# Al4C3 (R-3m): determination of the strain along [1-100] under uniaxial stress that yields a target volume per atom

This section describes a search for the strain along [1-100] under uniaxial stress that brings the volume per atom of Al4C3 (R-3m) to 11.578 Å³, with a tolerance of 0.010 Å³. All runs use PBE in VASP 6.6.1. Runs are restricted to the settings -1.2, 0, +1.2 and +2.4 %.

At 0 %, a value of 11.652 Å³ is obtained in the first run. So far the result is too high. It is known that stretching a crystal usually gives it more volume. The search is therefore moved to −1.2 %, and 11.575 Å³ is obtained. This is within the tolerance around the target of 11.578 Å³, and the search is ended after two runs.